Finding the biaxial strain in the (001) plane that sets the volume per atom of SiGe9 (I-4m2)

Goal: the biaxial strain in the (001) plane where SiGe9 (I-4m2)'s volume per atom comes to 22.65 Å³, within 0.07 Å³. Calculations are done with Tersoff in LAMMPS 22 Jul 2025. Runs are possible only at -2.4, -1.2, 0, +1.2 and +2.4 %.

Start at -2.4 %. The result is 21.65 Å³. The value so far is too low. We know that stretching a crystal usually gives it more volume. So the next setting is 0 %. It gives 22.35 Å³.

A linear estimate from the last two runs gives about +1.0 %. The closest setting we can use is +1.2 %. The result is 22.70 Å³. That is close enough. The search took three runs.